PBE calculations in VASP 6.6.1 locate the biaxial strain in the (0001) plane that gives TiNiO3 (R-3) a mean nearest-neighbour distance of 1.9299 Å, within 0.0020 Å. The setup permits calculations at -2.4, -1.2, 0, +1.2 and +2.4 % and at no other settings.

Starting at −1.2 %, the result is 1.9077 Å. The current result is too low, and stretching a crystal usually moves its atoms apart. The search therefore tries 0 % next and obtains 1.9179 Å. A linear estimate from the last two results points to roughly +1.4 %, so the next run goes to +1.2 %, the closest available setting, and returns 1.9285 Å. The result lies within the tolerance, which ends the search after three runs.